Using MACE-MPA-0+D3(BJ) in MACE, we calculate the Young's modulus of 13 crystals of space group Cm that contain oxygen one by one until one reaches 52.9 GPa within 6.0 GPa. The table below lists the formation energy of every candidate from earlier calculations.

| candidate | formation energy (eV/atom) |
|---|---|
| MgZnCdO3 | −1.85 |
| Y4S5O | −2.42 |
| MgZn3Cd2O6 | −1.63 |
| GePbN2O | −0.08 |
| LuAl2InO6 | −3.01 |
| GdAlGa2O6 | −2.69 |
| Mg2TiSiO6 | −2.95 |
| YAl2InO6 | −2.96 |
| AlGa3O6 | −2.38 |
| Mg4ZnCdO6 | −2.34 |
| Ti4SN4O | −1.55 |
| ScAlO3 | −3.38 |
| LaLu5Sc2O12 | −3.80 |

Earlier work on crystals of space group Cm that contain oxygen shows the Young's modulus mostly falling as the formation energy rises, so candidates with a higher formation energy are expected to have a lower Young's modulus. We begin with AlGa3O6, which gives 199.9 GPa. The result exceeds the target. We therefore pick GePbN2O, whose formation energy is higher at −0.08 eV/atom, and obtain 49.4 GPa. This crystal meets 52.9 GPa, and the search concludes.